The strain along [110] under uniaxial stress is sought at which the volume per atom of TiAl (P4/nmm) comes to 16.946 Å³ (tolerance 0.005 Å³). Method: RPBE in the unnamed plane-wave code. The search is restricted to the settings 0, +1, +2 and +3 %.

The run at +2 % comes out at 17.025 Å³. Stretching a crystal usually gives it more volume. With the value too high, the search moves to 0 %, which gives 16.944 Å³. This lies within the tolerance. Done after two runs. Between the runs, an interpolation puts exactly 16.946 Å³ at about +0.05 %.